At which strain along [100] under uniaxial stress does the mean nearest-neighbour distance of Ti2SiGe (P2/m) come to 2.6259 Å, within 0.0006 Å? This is determined with PET-OMat-S in UPET. Calculations are available for -3.6, -2.4, -1.2 and 0 % only.

A first run at 0 % gives 2.6197 Å. The first run was made at the extreme setting and gave a value that is too low, so only settings on one side remain. The next run, at −1.2 %, gives 2.6223 Å. From the last two runs, a straight line suggests about −2.9 %. The closest setting available is −2.4 %, which yields 2.6248 Å. The setting is moved on in the same direction to −3.6 %, as the last step was too short. The result is 2.6277 Å. The results for the neighbouring settings −3.6 % and −2.4 % bracket the target of 2.6259 Å, and no setting in between is available. Neither is within the tolerance. −2.4 % is closest, with 2.6248 Å. By linear interpolation the target corresponds to about −2.9 %.